# A search for mean nearest-neighbour distance among crystals of the CdI2 type

Target: a mean nearest-neighbour distance of 2.43 Å, within 0.01 Å. Candidates: 12 crystals of the CdI2 type. Method: rVV10 in Quantum ESPRESSO 7.5, one calculation per candidate.

Each candidate's mean atomic mass is already available. Here they are.

```
candidate  mean atomic mass (u)
MoTe2                    117.05
MgCl2                     31.74
SnS2                      60.94
SiSe2                     62.01
SiTe2                     94.43
PtO2                      75.69
SnSe2                     92.22
PbBr2                    122.34
Al2Cu                     39.17
PtS2                      86.40
HfS2                      80.87
ZrS2                      51.78
```

In earlier results for crystals of the CdI2 type, a larger mean nearest-neighbour distance mostly came with a higher mean atomic mass, so the mean atomic mass serves as a guide.

We start with MoTe2. Its mean nearest-neighbour distance comes out at 2.79 Å.

The result is above the target. Moving to a lower mean atomic mass, we try PtO2 (75.69 u), which gives 2.07 Å.

By a straight line through the two latest points, the target corresponds to a mean atomic mass of about 96.37 u. We pick SiTe2, at 94.43 u, and get 2.78 Å.

A linear estimate from the last two results points to a mean atomic mass of about 85.19 u. The closest remaining candidate is PtS2 (86.40 u), which gives 2.43 Å.

This crystal meets the target, so the search is done.